## The pressure at which PdS (P4_2/m) reaches a target lattice parameter a

To find where the lattice parameter a of PdS (P4_2/m) equals 6.41 Å within 0.01 Å, we vary the pressure and calculate each setting with PBE in VASP. We compute this quantity only at 0, 3, 6 and 12 GPa.

The search begins at 0 GPa, which yields 6.51 Å.

Because pressure usually shortens the lattice parameters and the present value is too high, we choose 3 GPa as the next setting. It gives 6.45 Å.

From a linear estimate, the target lies at about 5.0 GPa. The nearest setting we can use is 6 GPa, and it yields 6.40 Å.

With this value inside the tolerance around the target of 6.41 Å, the search concludes.